The task is to find which of 11 crystals of space group P-3m1 that contain tantalum has a density of states near the Fermi level of 1.618 states/eV per atom, within 0.030 states/eV per atom. The density of states near the Fermi level is calculated for one candidate at a time with LDA in FLEUR. Structural relaxation preceded the calculations and was carried out with PBEsol.

For each candidate, the mean atomic mass is known in advance. The values are as follows.

```
candidate,mean atomic mass (u)
Ti2TaC3,52.12
HfTaC2,95.87
TaNbC2,74.47
TaNb2C3,67.13
TiTa2,136.59
Ta2Mo,152.62
TaNb3Mo2,108.59
TaMoC2,75.23
TaMoN2,76.23
TiTaAlC,66.95
TaNbP2,83.95
```

Within crystals of space group P-3m1 that contain tantalum, earlier results associate a higher mean atomic mass mostly with a higher density of states near the Fermi level, which guides the choice. Starting with HfTaC2, the calculated density of states near the Fermi level is 0.297 states/eV per atom. The result is too low. The next candidate therefore has a higher mean atomic mass: TiTa2, at 136.59 u, which gives 1.612 states/eV per atom. This lies within the tolerance, which identifies this crystal as the one sought.